Dependence of the volume per atom of Al2Ga5As5P2 (R3m) on the strain along [1-100] under uniaxial stress

At what strain along [1-100] under uniaxial stress does the volume per atom of Al2Ga5As5P2 (R3m) come to 22.77 Å³, within 0.02 Å³? To find out, calculations were run with GFN1-xTB in tblite. Calculations are available only at the settings -1.5, 0, +1.5 and +3 %.

At +3 %, the first calculation yields 23.26 Å³. It is established that stretching a crystal usually gives it more volume. Since the value so far is too high, the search moved to 0 %, where the calculation gave 22.92 Å³. The last two results, joined by a straight line, point to about -1.3 %. Since the nearest available setting is -1.5 %, the next run is made there. It gives 22.77 Å³. That result is within the tolerance, and the search is complete after three runs.

The table below lists all runs described above, in the order in which they were carried out.

| strain (%) | volume per atom (Å³) |
|---|---|
| 3 | 23.26 |
| 0 | 22.92 |
| -1.5 | 22.77 |